Here is our question. At which biaxial strain in the (001) plane does the density of CsMn2P2 (I4/mmm) reach 4.920 g/cm³, within 0.010 g/cm³? We answer it with PBEsol calculations in GPAW 26.7.0. Only the following settings can be chosen for a run: -1.6, -0.8, 0, +0.8 and +1.6 %.

Let us start with 0 %. The result is 4.950 g/cm³.

The current value is too high. Here the physics helps, since stretching a crystal usually lowers its density. The next setting is therefore +0.8 %. It gives 4.902 g/cm³. The settings 0 % and +0.8 % are neighbours. The target of 4.920 g/cm³ lies between their results. Neither result is within the tolerance, though. The closer one is +0.8 %, with 4.902 g/cm³. A straight line between the two results reaches the target at about +0.50 %.